**A target work function among films that contain tin**

Here's a search through 14 films that contain tin for a work function of 1.94 eV (tolerance 0.07 eV). Each work function is a PBE calculation in GPAW 26.7.0, done one candidate at a time.

From earlier calculations we already know the mean nearest-neighbour distance of every candidate:

```
candidate        crystal structure                               film  mean nearest-neighbour distance (Å)
Cu3Sn(10-10)              P6_3/mmc                              9.7 Å                               2.5893
Sn3Cl(0001)                      –  12 Å, H-capped, Cl at the surface                               2.6122
Cu2Au2SiSn(001)                  –            13 Å, Si at the surface                               2.6365
SiGeSn2(100)                     –            11 Å, Ge at the surface                               2.7740
Ba2Sn(010)                    Pnma                              5.7 Å                               3.4204
Ga4Au3Sn8(001)                   –            10 Å, Ga at the surface                               2.7107
MnGeSn(100)                 P4/nmm                              8.6 Å                               2.5368
Sn3Br(0001)                      –  12 Å, H-capped, Br at the surface                               2.6902
Si2GeSnC2(100)               I-4m2                              5.3 Å                               2.0328
AlSiSn2(100)                     –            11 Å, Al at the surface                               2.8513
Zn2Ga9Sn(010)                    –             8 Å, Zn at the surface                               2.6146
CuSn(10-10)              NiAs type                             10.9 Å                               2.6052
Cu2AgAuSn2(100)               I4mm                              4.2 Å                               2.6118
AuPdSn8(010)                  C222                             11.8 Å                               2.8096
```

For films that contain tin, earlier results suggest that those with a larger mean nearest-neighbour distance mostly have a smaller work function. That helps narrow down which candidate to try.

Sn3Cl(0001) comes first, at 6.11 eV. That's too high, so next is a crystal with a larger mean nearest-neighbour distance: Ba2Sn(010), at 3.4204 Å. It gives 1.96 eV. This crystal fits 1.94 eV, which means the search is over after two runs.